### A search of crystals that contain tungsten for a given density

Which of the 12 crystals that contain tungsten has a density of 6.91 g/cm³? A result within 0.40 g/cm³ is accepted, and the density is obtained for each candidate separately from PBE calculations in GPAW 26.7.0.

The following table gives the known mean atomic mass of every candidate.

| candidate | structure | mean atomic mass (u) |
|---|---|---|
| WO3 | P-42_1m | 58 |
| TaWSi2Ge2 | P4mm | 94 |
| TiWO4 | Cmmm | 49 |
| TiW5 | Cmmm | 161 |
| Co6WMo | P4/mmm | 79 |
| RuWO4 | Pmmm | 58 |
| Sr2ZnWO6 | P2_1/c | 52 |
| VWSi2Ge2 | Cmmm | 73 |
| PtW3 | Cu3Au type | 187 |
| AlW | WC type | 105 |
| TiCoRuW | P4mm | 98 |
| HfTaWC3 | C2/c | 97 |

Earlier results for crystals that contain tungsten show that those with a higher mean atomic mass mostly have a higher density. This is used to guide the choice of the next candidate.

The first candidate chosen is AlW. Its density is calculated as 11.17 g/cm³. As the result is too high, WO3 is taken next, its mean atomic mass of 58 u being lower. The calculation gives 6.73 g/cm³. The search is concluded here, as this crystal gives the required value.